# Biaxial strain in the (0001) plane as a control on the lattice thermal conductivity at 300 K of AlCuO2 (R-3m)

This exercise finds the biaxial strain in the (0001) plane giving AlCuO2 (R-3m) a lattice thermal conductivity at 300 K of 40 W/(m K), within 1 W/(m K). All runs are PET-OMAD-S calculations in UPET 0.3.1. The calculations can be set up for the following settings and no others: -0.5, 0, +0.5 and +1 %.

The first run, at +0.5 %, gives 44 W/(m K). Since the value is too high and the direction is unknown, we try +1 %. This gives 40 W/(m K). This meets the target of 40 W/(m K) within the tolerance, and the search stops.